PET-OMat-S calculations in UPET 0.3.1 are used to find, among 11 crystals that contain silver, one with a Debye temperature of 387 K. A result within 7 K counts as a match. Candidates are calculated one by one. Known values of mean atomic mass for the candidates:

| candidate | mean atomic mass (u) |
|---|---|
| In6NiCu2Ag3Au3 (R3) | 119.28 |
| Ag6WSiO8 (R3) | 61.70 |
| Co3Ag (P6_3/mmc) | 71.17 |
| Ca3Ag3AsP2 (P3) | 64.52 |
| CoAg2Sn2 (P-6m2) | 102.42 |
| Cs3KAg2Sb2 (Pm) | 112.14 |
| CoCuAg (P3m1) | 76.78 |
| TiAlAg (P6_3/mmc) | 60.91 |
| NiCu3Ag2 (C2/m) | 77.51 |
| CoCuAgSn (Pmm2) | 87.26 |
| TaAgIrMo (Pmm2) | 144.25 |

For crystals that contain silver, the Debye temperature mostly falls as the mean atomic mass rises. Earlier results show this. The choice of the next candidate follows it.

The first candidate is Cs3KAg2Sb2. Its Debye temperature comes out at 106 K. Too low. TiAlAg is chosen next for its lower mean atomic mass of 60.91 u. The result is 389 K. This crystal is the one sought. The search ends.